Screening crystals that contain tellurium for a target minimum direct gap

Among 12 crystals that contain tellurium, we look for a minimum direct gap of 1.849 eV. Anything within 0.090 eV will do. The minimum direct gap comes from HSE06@PBE calculations in GPAW 26.7.0, done for one candidate after another. Keep in mind where the structures come from. They were relaxed earlier with PBE.

Each candidate's mean atomic mass is known in advance. The table gives it:

```
candidate,mean atomic mass (u)
TeO2 (P4_32_12),53.20
Mg4Te3S (P-4m2),64.01
WMo2TeO12 (I4mm),43.46
Mg2CdHgTe4 (Cm),109.00
CsAlTeSe (Fmmm),91.62
MgZn5Pb2Te8 (P3m1),111.65
GeTe (rock salt),100.11
ZnBe3TeSe2S (Cm),51.25
SrZnTeO (Cmcm),74.15
Cs4CdHgTe2 (R-3m),137.48
Y6TeO12 (R-3),44.90
Zn4TeSe3 (P-43m),78.25
```

We can use a trend seen in crystals that contain tellurium. Those with a higher mean atomic mass mostly have a smaller minimum direct gap.

We begin with ZnBe3TeSe2S. Its calculated minimum direct gap is 2.542 eV.

Too high, so the next pick has a higher mean atomic mass. That is SrZnTeO, at 74.15 u, and it comes out at 2.235 eV.

Fit a straight line to the last two points. The target falls at a mean atomic mass of roughly 102.94 u. We pick GeTe (100.11 u), the nearest one left. We get 0.602 eV.

From a straight line through the last two results, we expect the target near a mean atomic mass of 80.29 u. Among those left, Zn4TeSe3 is nearest, with 78.25 u. There we get 1.830 eV.

So this is the crystal that matches the target of 1.849 eV. The search ends.